The aim was to find which of 10 point defects in crystals that contain aluminium had a defect formation energy of 2.67 eV, within 0.20 eV. The defect formation energy was calculated for one candidate at a time with r2SCAN in VASP. Values of the maximum shift of a host atom were available from earlier calculations for all candidates. They are collected in the table below.

```
candidate	crystal structure	defect	max. shift of a host atom (Å)
Al3GaAs2P2	Pm	As vacancy (next to 4 Al), cell of 31 atoms	0.456
AlCuCl4	P-42c	Cu vacancy, cell of 23 atoms	0.091
AlIn5N6	P3m1	In vacancy (site 1 of 5), cell of 35 atoms	0.213
Al2Ga2SbAs2P	Fmm2	Ga vacancy, cell of 31 atoms	0.482
Al5SbAs2P2	Imm2	Sb-on-Al antisite (next to 4 As), cell of 30 atoms	0.325
TiAl6W	Cmmm	Al vacancy (site 3 of 3), cell of 31 atoms	0.083
Al5InSb3As3	P3m1	Al-on-Sb antisite (site 3 of 3), cell of 36 atoms	0.120
Sc2Al3InN6	Cm	In-on-Al antisite (site 2 of 3), cell of 36 atoms	0.203
Al2SiO5	Pnma	Al vacancy (4-fold site), cell of 31 atoms	0.259
Al2Pt	antifluorite	Al vacancy, cell of 23 atoms	0.063
```

In earlier results for point defects in crystals that contain aluminium, those with a larger maximum shift of a host atom mostly also had a higher defect formation energy, and this trend guided the search.

First, the In vacancy in AlIn5N6 was calculated, giving 6.42 eV. The result was above the target, and the next candidate was chosen with a smaller maximum shift of a host atom. This was the Al vacancy in Al2Pt (0.063 Å), which gave 1.13 eV. The straight line through the two latest results met the target at a maximum shift of a host atom of about 0.107 Å, and the Al-on-Sb antisite in Al5InSb3As3, at 0.120 Å, was the nearest candidate left. It gave 2.65 eV. The search ended here, since this crystal was the one being looked for.